Finding a crystal with a set minimum direct gap among crystals of space group P3m1

One of 9 crystals of space group P3m1 is wanted whose minimum direct gap is 0.7 eV within 0.1 eV. The minimum direct gap comes from optB88-vdW runs in VASP 6.6.1, one crystal per run.

Earlier calculations give the following mean nearest-neighbour distances for the candidates.

| candidate | mean nearest-neighbour distance (Å) |
|---|---|
| SnPBr | 2.73 |
| YScGaN3 | 2.26 |
| Ge5SnTeSe5 | 2.77 |
| HfSeS | 2.60 |
| GeBi3SbTe7 | 3.08 |
| YScAlN3 | 2.22 |
| Mo2SeS3 | 2.44 |
| W2SeS3 | 2.45 |
| YScInN3 | 2.33 |

Earlier results for crystals of space group P3m1 show that those with a larger mean nearest-neighbour distance mostly have a smaller minimum direct gap. This guides the choice of candidates.

Starting with YScInN3, the minimum direct gap comes out at 2.1 eV. The result is above the target. We move to a larger mean nearest-neighbour distance and take GeBi3SbTe7 (3.08 Å), which gives 0.4 eV. Since that is too low, Ge5SnTeSe5, with a smaller mean nearest-neighbour distance of 2.77 Å, is next. Result: 0.5 eV. Below the target. Next is SnPBr, whose mean nearest-neighbour distance is smaller at 2.73 Å, with a result of 1.0 eV. Outcome after four runs: no hit. The expected range for the mean nearest-neighbour distance is 2.73 Å to 2.77 Å, and no candidate left untried lies in it. The value for Ge5SnTeSe5 came closest, at 0.5 eV.